## Ga2AsP (P-4m2): finding the right share of Ga replaced by Hg for a target lattice parameter c

Goal for Ga2AsP (P-4m2): find the share of Ga replaced by Hg at which its lattice parameter c reaches 5.732 Å, within 0.010 Å. We calculate this with LDA in GPAW. The available settings are limited to 0, 5, 12.5 and 25 %, and the answer must be sought among these.

At 5 % the first run comes out at 5.548 Å. Below target. A second run at 12.5 % should show the direction. It gives 5.583 Å. Still not there, though the direction is right. At 25 % we get 5.726 Å. Close enough to 5.732 Å, so we're done.